Target: a density of 4.454 g/cm³, within 0.100 g/cm³, among 14 crystals that contain selenium. Candidates are calculated sequentially with r2SCAN in the unnamed plane-wave code.

Below, the candidates are listed together with their mean atomic mass, which is known beforehand.

| candidate | mean atomic mass (u) |
|---|---|
| GaCu2BSe4 (I-4) | 65 |
| Sc2TeSe (R-3m) | 74 |
| ZnAg2SiSe2S2 (C2) | 66 |
| HgPtTeSe (P4/mmm) | 151 |
| Zn4SeS3 (P-43m) | 55 |
| GaInSe3 (C2/m) | 84 |
| Pb4TeSe3 (R3m) | 149 |
| TaCu3SeS3 (R3m) | 68 |
| HfSe2 (I-42d) | 112 |
| HgCdSe2 (R3m) | 118 |
| GaCdSbSe (R3m) | 96 |
| Zr2Si2SeS (P4mm) | 58 |
| ScSe (NiAs type) | 62 |
| Al2Se2S (Imm2) | 49 |

The search draws on a trend seen in earlier results for crystals that contain selenium, where a higher mean atomic mass mostly comes with a higher density. The search starts with Sc2TeSe. Its density comes out at 5.387 g/cm³. Too high. The next choice is Zr2Si2SeS, whose mean atomic mass of 58 u is lower, and it yields 5.340 g/cm³. The result lies above the target. We therefore move to a lower mean atomic mass and try Al2Se2S (49 u), which gives 3.324 g/cm³. From the last two results, a linear estimate places the target at about 54 u in mean atomic mass. Among those left, Zn4SeS3 is nearest, with 55 u, and returns 4.460 g/cm³. As this falls within the tolerance, the search ends with this crystal after four runs.